### Choice of thickness of a film with (11-20) faces for a target work function of ZrTiN2 (P-6m2)

The work function of ZrTiN2 (P-6m2) should reach 3.525 eV, within 0.007 eV. The thickness of a film with (11-20) faces needed for this is found by PBEsol calculations in Quantum ESPRESSO. Results can be obtained for 4.6, 6.1, 7.6 and 9.1 Å, but not for intermediate or other settings.

Starting at 9.1 Å, the result is 3.657 eV.

With the value of the first run too high at the extreme setting, the search can proceed in one direction only. It continues with 7.6 Å, giving 3.651 eV.

The change went the right way but fell short, so the next run is at 4.6 Å, giving 3.522 eV.

This is within tolerance of the target, 3.525 eV, and the search ends after three runs.